At which pressure does the lattice parameter b of FeCo3Ge (Cmcm) come to 14.094 Å, within 0.009 Å? Calculations with PBEsol in the unnamed code are used to answer this. Runs can be performed at 0, 2, 4 and 6 GPa, and at no other setting.

The first run, at 2 GPa, gives 14.077 Å.
It is known that pressure usually shortens the lattice parameters. As the value was too low, the search moved to 0 GPa, and the result was 14.124 Å.
Neither 0 GPa nor 2 GPa gives a result within the tolerance of the target value, although the target of 14.094 Å lies between their results and no setting lies between them. The best available result is 14.077 Å, at 2 GPa. By linear interpolation, the target would be reached near 1.3 GPa.